Among 8 films with (10-10) faces, one with a surface energy of 1.613 J/m², within 0.050 J/m², was to be found. Candidates were calculated one at a time with PBE in SIESTA 5.4.2. The table below gives the mean nearest-neighbour distance for each candidate, as obtained in earlier calculations.

| candidate | crystal structure | film | mean nearest-neighbour distance (Å) |
|---|---|---|---|
| BeO(10-10) | wurtzite | 11.7 Å | 1.611 |
| CdPbSeS(10-10) | P6_3mc | 3.6 Å | 2.657 |
| AuSn(10-10) | NiAs type | 11.5 Å | 2.850 |
| InP(10-10) | wurtzite | 3.6 Å | 2.547 |
| Na2MgSn(10-10) | P6_3/mmc | 4.3 Å | 2.921 |
| GaN(10-10) | wurtzite | 11.0 Å | 1.920 |
| MgTe(10-10) | wurtzite | 11.9 Å | 2.786 |
| WN(10-10) | wurtzite | 7.5 Å | 1.989 |

For films with (10-10) faces, a larger mean nearest-neighbour distance has been found in earlier results to go mostly with a lower surface energy. The choice was guided by this. The first candidate taken was MgTe(10-10), and its surface energy came out as 0.314 J/m². Too low, so the search moved to a smaller mean nearest-neighbour distance, choosing GaN(10-10) at 1.920 Å. It gave 1.614 J/m². This agrees with the target of 1.613 J/m² within the tolerance, and the search was concluded with this crystal. In total, two runs were made.